To find the biaxial strain in the (001) plane at which the in-plane stress of MgSiO3 (C2/c) comes to 4.3 GPa, give or take 0.5 GPa, I did a series of PBE runs in Quantum ESPRESSO 7.5. I have -3, -1.5, +1.5 and +3 % to choose from when setting up runs, and nothing in between.

Starting at +1.5 %, I get 2.6 GPa. The result so far is too low. Since more stretching needs more tensile stress, I moved to +3 %, which gives 4.5 GPa. The target of 4.3 GPa is met within the tolerance, and the search stops. If I interpolate between runs, the setting for exactly 4.3 GPa is about +2.84 %.